### Pressure as a control on the lattice parameter c of MoTe2O9 (P-3m1)

The task: find the pressure at which MoTe2O9 (P-3m1) has a lattice parameter c of 6.447 Å, within 0.007 Å. We calculate with PBE in VASP. Here the calculation accepts only a few settings, namely 0, 5, 10 and 15 GPa.

We begin at 0 GPa, which gives 6.597 Å. The value so far is too high. Since pressure usually shortens the lattice parameters, we move to 10 GPa, which gives 6.493 Å. The last two runs, joined by a straight line, put the target at about 14.4 GPa. We take 15 GPa as the nearest setting and find 6.451 Å. The result matches 6.447 Å within the tolerance, which ends the search.